The task is to bring the maximum zone-centre phonon frequency without LO shift of CsF (rock salt) to 149.59 cm⁻¹, within 3.00 cm⁻¹, by changing the biaxial strain in the (001) plane. Each run is a PBEsol calculation in VASP 6.6.1. The choice is limited to -3, -2, -1 and 0 %. A run at a setting in between is not possible.

We begin with 0 % and obtain 119.07 cm⁻¹. The first run used the setting at one end of the range, and its result was too low. Only settings on one side remain. The next run uses -1 % and gives 131.00 cm⁻¹. The linear estimate from the last two runs is about -2.6 %. The closest setting we can use is -3 %. There the result is 156.35 cm⁻¹. By a straight line through the last two runs, the target lies near -2.5 %. The nearest setting is -2 %. It yields 143.38 cm⁻¹. The search ends without a match. The settings -3 % and -2 % are next to each other, and 149.59 cm⁻¹ lies between their results. Both miss the tolerance. -2 % comes closest, at 143.38 cm⁻¹. Linear interpolation between the two gives about -2.5 %.